The aim here is to find the pressure at which HfSiC2 (P6_3mc) has a band gap of 0.939 eV, within 0.005 eV. The calculations use WC in SIESTA. We only have calculations at 0, 2.5, 5, 7.5 and 10 GPa, so those are the settings to choose from.

Starting at 0 GPa, we get 1.020 eV. An extreme setting was tried first. The value there is too high. Only one direction is left open. Setting 2.5 GPa is run next. It yields 0.992 eV.

A straight line through the last two runs reaches the target at about 7.2 GPa. The nearest available setting is 7.5 GPa, which gives 0.938 eV. This lands within the tolerance around the target of 0.939 eV, so no further runs are needed.